I want the thickness of a film with (10-10) faces at which InP (wurtzite) has an ionisation energy of 5.163 eV, to within 0.006 eV. The runs are PBE calculations in VASP. Runs are possible at 3.6, 7.3, 10.9 and 14.6 Å only, so I have to work with those points.

At 7.3 Å the first run gives 5.205 eV.

Too high. With a single run I cannot tell the direction, so I make a second run at 3.6 Å, which gives 5.302 eV.

Moving this way makes it worse, so the next run is at 10.9 Å instead. Result: 5.159 eV.

That is within the tolerance, so I stop here after three runs.